The question was at which biaxial strain in the (001) plane the minimum direct gap of Pb3SeS2 (I4/mmm) would be 0.88 eV, with a tolerance of 0.01 eV. It was answered by runs with GLLB-SC in GPAW. Before these calculations, all structures had been relaxed using PBEsol. Calculations could be carried out only at -1, -0.5, 0, +0.5 and +1 %.

Starting at 0 %, the calculation returned 0.83 eV. The result was too low, and by itself it could not show the direction to take. A run at -1 % followed and gave 0.70 eV. A straight line through the last two runs reached the target at about +0.38 %. The nearest available setting, +0.5 %, gave 0.88 eV. With this value inside the tolerance, the search was complete after three runs.